**Which of the crystals that contain oxygen has the wanted elastic constant C44**

The question is which of 10 crystals that contain oxygen has an elastic constant C44 of 79.5 GPa, within 3.0 GPa. I calculate the elastic constant C44 with MACE-MPA-0 in MACE 0.3.16, one candidate at a time.

From earlier calculations, the candidates have the following values of formation energy.

| candidate | formation energy (eV/atom) |
|---|---|
| Cs2K3NaTeO2 (P-4m2) | −1.0622 |
| RbGaSiO4 (P6_3) | −2.4959 |
| Ta2Zn2O7 (Fd-3m) | −2.3252 |
| KBaZrNbO6 (F-43m) | −3.0008 |
| Zn2CuO3 (I-4m2) | −1.1933 |
| Ga2CuAuO4 (P-6m2) | −1.3720 |
| CuBiO2 (P4mm) | −0.8790 |
| ScPb2SbO6 (P4/mmm) | −1.9598 |
| Sr2HfNbO6 (P4/mmm) | −3.1944 |
| LaAsO4 (I4_1/amd) | −2.5596 |

Earlier results for crystals that contain oxygen show that those with a higher formation energy mostly have a lower elastic constant C44, and I use that to guide the choice.

1. My first calculation is for Ga2CuAuO4 and gives 25.5 GPa.
2. Since the result lies below the target, I pick KBaZrNbO6, whose formation energy is lower at −3.0008 eV/atom. It gives 77.7 GPa.

This meets the target 79.5 GPa within the tolerance, and the search ends with this crystal.